## Matching a wanted electron affinity within a set of films that contain phosphorus

Which of 13 films that contain phosphorus has an electron affinity of 4.86 eV, within 0.06 eV? The electron affinity is calculated for one candidate at a time with PBE in VASP 6.6.1. The structures used here are those obtained from an earlier relaxation with PBEsol.

For each candidate, the band gap has already been calculated. These values are as follows.

```
candidate        crystal structure                   film  band gap (eV)
ZnSiP2(11-20)                 P3m1                  7.5 Å           0.51
B2PN(11-20)                    R3m                  7.2 Å           0.17
Al2GaP3(11-20)                P3m1                  7.7 Å           1.32
Sr2PH(11-20)                  P3m1                  6.6 Å           1.06
InP(110)               zinc blende                 16.6 Å           1.04
NaLaCd4P4(100)                P2/m                 14.0 Å           1.00
GaP(110)               zinc blende                  9.6 Å           0.94
Al6SbAs2P3(100)                 C2                 12.0 Å           0.86
RuP4(001)                      P-1                 18.6 Å           0.41
Ge2PNO(010)                     Cc                 12.4 Å           1.33
GaInP2(110)                  I-42d                  6.0 Å           0.59
Si15P2N18(0001)                  –  7 Å, P at the surface           1.48
SbPO4(010)                  P2_1/m                 18.2 Å           3.64
```

Previous calculations on films that contain phosphorus show that a smaller electron affinity is mostly found together with a larger band gap. The next candidate is chosen with this in mind.

The first result, for NaLaCd4P4(100), is 3.26 eV. The last value being too low, B2PN(11-20) follows, with a smaller band gap of 0.17 eV. It returns 4.83 eV. This candidate satisfies the target within the tolerance, which completes the search after two runs.